### Search among crystals of space group Imm2 for a given minimum optical phonon frequency

This search looks for a minimum optical phonon frequency of 20.5 cm⁻¹, within 4.0 cm⁻¹, among 11 crystals of space group Imm2. Each candidate is calculated in turn, using PBEsol in VASP 6.6.1.

The following table gives the known mean nearest-neighbour distance of the candidates. All values are from earlier calculations.

```json
[
  {"candidate": "KNO2", "mean nearest-neighbour distance (Å)": 1.6439},
  {"candidate": "Cd2Hg3Te3Se2", "mean nearest-neighbour distance (Å)": 2.7260},
  {"candidate": "Ge2N2O", "mean nearest-neighbour distance (Å)": 1.7926},
  {"candidate": "GaInBN3", "mean nearest-neighbour distance (Å)": 1.8337},
  {"candidate": "SiGe", "mean nearest-neighbour distance (Å)": 2.3776},
  {"candidate": "GaB2P3", "mean nearest-neighbour distance (Å)": 2.0260},
  {"candidate": "Zn5TeSeS3", "mean nearest-neighbour distance (Å)": 2.3866},
  {"candidate": "AlCuPt", "mean nearest-neighbour distance (Å)": 2.6092},
  {"candidate": "YScInN3", "mean nearest-neighbour distance (Å)": 2.2860},
  {"candidate": "Al3AsPN", "mean nearest-neighbour distance (Å)": 2.1818},
  {"candidate": "Zn2HgSe2S", "mean nearest-neighbour distance (Å)": 2.4287}
]
```

In earlier results for crystals of space group Imm2, the mean nearest-neighbour distance and the minimum optical phonon frequency mostly move in opposite directions. A larger mean nearest-neighbour distance points to a lower minimum optical phonon frequency. This guides the search. The first candidate is GaB2P3. Its minimum optical phonon frequency comes out as 135.4 cm⁻¹. This is too high. So a crystal with a larger mean nearest-neighbour distance is next: AlCuPt, with 2.6092 Å. It gives 123.7 cm⁻¹. Too high. We pick a candidate with a larger mean nearest-neighbour distance, Cd2Hg3Te3Se2 (2.7260 Å). The result is 18.4 cm⁻¹. This is the one that was looked for. The search stops after three runs.